The pressure that gives Zr3HfO8 (R-3m) a chosen density

At which pressure does Zr3HfO8 (R-3m) have a density of 7.53 g/cm³, to within 0.03 g/cm³? We address this with PET-OMat-S calculations in UPET 0.3.1. Calculations could be carried out at 0, 5, 10 and 20 GPa and at no other settings.

A first calculation at 0 GPa returns 7.24 g/cm³. The result so far is too low. It is known that pressure raises the density. The next run therefore uses 10 GPa. It gives 7.52 g/cm³. The run at 10 GPa gives 7.52 g/cm³, which is close enough to 7.53 g/cm³. This concludes the search.